## Searching among crystals that contain gallium for a given band gap

Candidates from a set of 12 crystals that contain gallium are calculated in turn, with PBEsol+D3(BJ)-ATM in the unnamed plane-wave code, until one has a band gap within 0.1 eV of 2.8 eV. Values of the mean nearest-neighbour distance from earlier calculations are given below for all candidates.

```
candidate           mean nearest-neighbour distance (Å)
GaInSe2 (P-6m2)                                  2.5240
Ga3InSbP3 (R3m)                                  2.4159
AlGaIn2S6 (P-6m2)                                2.4097
GaInTe2 (P-6m2)                                  2.6552
Al4GaAs4P (R3m)                                  2.4085
GaAl3N4 (P-43m)                                  1.8927
AlGaIn2O6 (P-6m2)                                1.9545
Ga4SbP3 (P-43m)                                  2.3896
AlGaIn2Se6 (P-6m2)                               2.5406
GaAlN2 (P-4m2)                                   1.8994
GaInS2 (P-6m2)                                   2.4145
Ga3AsP2 (P3m1)                                   2.3498
```

Among crystals that contain gallium, a larger mean nearest-neighbour distance has mostly gone with a smaller band gap in earlier results. The choice of candidates follows this.

1. The calculation for Ga3AsP2, the first candidate, yields 1.2 eV.
2. A value below the target calls for a smaller mean nearest-neighbour distance. The choice is AlGaIn2O6, whose mean nearest-neighbour distance is 1.9545 Å, and its result is 1.9 eV.
3. The value lies below the target. Next comes GaAl3N4, which has a smaller mean nearest-neighbour distance, namely 1.8927 Å, and gives 3.3 eV.
4. A linear estimate places the target at a mean nearest-neighbour distance of about 1.9148 Å. Among those not yet calculated, GaAlN2 comes closest with 1.8994 Å. It yields 2.9 eV.

The result matches the target of 2.8 eV within the tolerance. This crystal is the one looked for.